### Screening crystals that contain tin for a set volume per atom

The task: find, among 13 crystals that contain tin, a crystal whose volume per atom comes within 0.9 Å³ of 25.7 Å³. UPET 0.3.1 computes one candidate after the other with PET-OMAD-S.

Below, each candidate appears with its known mean atomic mass.

| candidate | structure | mean atomic mass (u) |
|---|---|---|
| ZrSn5N8 | F-43m | 57 |
| CsSnBrCl2 | P4/mmm | 80 |
| WMo2Sn6 | C222 | 121 |
| Si2GeSn3N8 | Cm | 43 |
| MgAgSn | half-Heusler | 84 |
| Ag2AuSn | P3m1 | 133 |
| Sn3Te2Se | P-3m1 | 115 |
| SnC | NiAs type | 65 |
| GeSnTeSe | Amm2 | 99 |
| Zr5Sn3Se | P6_3/mcm | 99 |
| HfSnTe4 | I-4 | 135 |
| In3Cu3Sn2 | P4mm | 97 |
| MgSnPb4Se6 | P2/m | 120 |

For crystals that contain tin, earlier results link the two properties: where the mean atomic mass is higher, the volume per atom is mostly larger too. That pattern steers the search. MgAgSn goes first, with a volume per atom of 22.3 Å³. That is too low, so we pick a crystal with a higher mean atomic mass: In3Cu3Sn2, with 97 u. It gives 19.5 Å³. In3Cu3Sn2 goes the wrong way, which shows that the mean atomic mass alone does not decide the outcome. We carry on. To raise the value, we try MgSnPb4Se6, with a mean atomic mass of 120 u, which is higher. It returns 26.7 Å³. On a straight line, the target sits at a mean atomic mass around 117 u. We pick Sn3Te2Se, whose mean atomic mass of 115 u comes closest, and obtain 29.3 Å³. Here the rule of thumb fails: Sn3Te2Se lands further from the target, and the mean atomic mass proves only a rough guide. The search continues. Since the value lies above the target, we choose GeSnTeSe for its lower mean atomic mass, 99 u. Its result is 26.3 Å³. This crystal fits the target, and the search finishes after five runs.